Among 11 crystals of space group Cm, I look for a longitudinal speed of sound of 7.3 km/s within 0.2 km/s. Each candidate is calculated in turn with PET-OMat-S in UPET 0.3.1. The mean nearest-neighbour distance of each candidate is known from earlier calculations and is listed in the table below.

| candidate | mean nearest-neighbour distance (Å) |
|---|---|
| Sn4TeSe2S5 | 2.656 |
| In4BSb5 | 2.646 |
| Nb2AsP | 2.568 |
| Fe3CoPd3 | 2.570 |
| Zr2TaCo3 | 2.459 |
| In4SbP3 | 2.610 |
| Al3GaIn2P6 | 2.408 |
| Al3Ga2In3P3N5 | 2.080 |
| Al3GaIn2N6 | 1.953 |
| YSc2InN4 | 2.278 |
| AlB5P2N4 | 1.596 |

Among crystals of space group Cm, a larger mean nearest-neighbour distance has mostly gone with a lower longitudinal speed of sound in earlier results, and I rely on this to choose among the candidates.

For the first candidate, Fe3CoPd3, the calculation gives 4.6 km/s. Too low. A crystal with a smaller mean nearest-neighbour distance comes next, namely Al3Ga2In3P3N5 at 2.080 Å, which gives 6.2 km/s. The value lies below the target, so I select Al3GaIn2N6, with a smaller mean nearest-neighbour distance of 1.953 Å. I find 7.4 km/s. This crystal matches the target of 7.3 km/s within the tolerance, so it is the one I was looking for. The search took three runs.